### Determination of the biaxial strain in the (0001) plane at which AlAs (wurtzite) reaches a target mean nearest-neighbour distance

The question is at which biaxial strain in the (0001) plane the mean nearest-neighbour distance of AlAs (wurtzite) equals 2.4953 Å, to within 0.0010 Å. It is answered by rev-vdW-DF2 calculations carried out in CP2K 2026.2. Runs are available only at the following settings: -3, -1.5, 0, +1.5 and +3 %.

At +1.5 %, the calculated value is 2.4919 Å. Because stretching a crystal usually moves its atoms apart, and the value obtained so far is too low, the search moves to +3 %. This run gives 2.4949 Å. The result agrees with the target of 2.4953 Å within the tolerance. The search is complete after two runs.